We run GPAW 26.7.0 with r2SCAN at several values of the pressure until the lattice parameter a of LiRh2As (Heusler) lies within 0.0060 Å of 5.8471 Å. The setup permits runs at 0, 3, 6 and 12 GPa. No intermediate or further settings enter the calculation.

The first run, at 3 GPa, gives 5.8786 Å.

So far the value is too high. We know that pressure usually shortens the lattice parameters. The next run therefore uses 6 GPa and returns 5.8494 Å.

With this result inside the tolerance around the target of 5.8471 Å, the search concludes after two runs.